## Screening crystals that contain rubidium for a chosen minimum direct gap

I searched 12 crystals that contain rubidium for one with a minimum direct gap of 2.09 eV, allowing 0.20 eV either way. The minimum direct gap of each candidate came from a separate WC calculation in GPAW. The structures were not relaxed with the same method. That step had been done with PBE beforehand. The table below gives the mean atomic mass of each candidate, which was known in advance.

```
candidate         mean atomic mass (u)
RbBe2BO3F2 (R32)                  22.3
RbLiNb2O6 (R32)                   37.4
RbNaGeF6 (P3m1)                   32.8
RbLiNb2O6 (R3)                    37.4
CsRbH2 (R-3m)                     55.1
RbFeTe2 (C2/c)                    99.1
RbHg2BO3F2 (R32)                  64.8
RbKGeF6 (P3m1)                    34.6
CsRbGeF6 (P3m1)                   45.0
RbLiTa2O6 (Amm2)                  55.0
Rb3NbO8 (I-42m)                   39.8
RbAgGeF6 (P3m1)                   42.2
```

A helpful pattern from earlier work on crystals that contain rubidium is that those with a higher mean atomic mass mostly have a smaller minimum direct gap. We can use that to decide which candidate to try. Starting with RbNaGeF6, the calculated minimum direct gap is 5.76 eV. This is more than the target, which points toward a higher mean atomic mass. RbHg2BO3F2, with 64.8 u, gives 1.81 eV. A straight line through the last two results puts the target at a mean atomic mass of about 62.5 u. Of the crystals left, CsRbH2 comes nearest (55.1 u), and it gives 2.43 eV. So the search ends here with no hit. It is worth seeing how that conclusion is reached. The results and the guiding rule together say the wanted crystal should have a mean atomic mass between 55.1 u and 64.8 u, and when I checked the candidates we had not run yet, none of them fell between those values. The closest result was RbHg2BO3F2's, at 1.81 eV.